For 9 crystals of space group P4_2/mnm I look for a band gap of 3.87 eV, allowing 0.10 eV. The band gap is calculated in GPAW with LDA, one candidate after another. The mean nearest-neighbour distance of each candidate is known from earlier calculations and is listed below.

```
candidate	mean nearest-neighbour distance (Å)
HfO2	2.065
AlP	2.338
AlSb	2.628
VO2	1.880
MgO	1.933
AlAs	2.424
ZnSe	2.385
AlN	1.857
BeO	1.610
```

I choose candidates with the help of earlier results for crystals of space group P4_2/mnm: in these, the mean nearest-neighbour distance and the band gap mostly move in opposite directions, so a larger mean nearest-neighbour distance points to a smaller band gap.

I start with ZnSe and obtain 1.42 eV. The result stays under the target, so the next candidate should have a smaller mean nearest-neighbour distance. For HfO2, with 2.065 Å, I get 3.84 eV. So this is the crystal the search was meant to find.